NbNi3 (I4/mmm) and biaxial strain in the (001) plane: a step-by-step search for a wanted in-plane stress

Our question is at what biaxial strain in the (001) plane the in-plane stress of NbNi3 (I4/mmm) reaches 4.5 GPa, allowing a tolerance of 0.5 GPa. To answer it, we run calculations with r2SCAN in VASP. Only -1.5, -0.75, +0.75 and +1.5 % are available as settings for the runs, and any answer must be chosen from among them.

At -1.5 %, the starting point of the search, the result is -5.4 GPa. Because the current value is too low, we need to push it the other way. Here a basic physical fact helps: more stretching needs more tensile stress. Following it, we choose +0.75 % and obtain 2.3 GPa. A linear estimate from the last two runs points to roughly +1.39 %. The nearest setting we can use is +1.5 %, which gives 4.5 GPa. This is close enough to 4.5 GPa to count as a match, so no further runs are needed. In total we made three runs.